### The biaxial strain in the (10-10) plane needed for a chosen minimum direct gap in ScGa2InO6 (P-3m1)

For ScGa2InO6 (P-3m1), which biaxial strain in the (10-10) plane brings the minimum direct gap to 2.38 eV, within 0.01 eV? We calculate it with PBE, using GPAW. The crystal structures were relaxed beforehand with PBEsol, a different method from the one used here. Any run has to use one of -3, -2, -1 and 0 %. Settings in between are not available.

The first run, at −2 %, gives 2.53 eV.

Too high, and with a single point the direction is unclear. A second run at 0 % gives 2.37 eV.

The result matches 2.38 eV within the tolerance, which ends the search after two runs.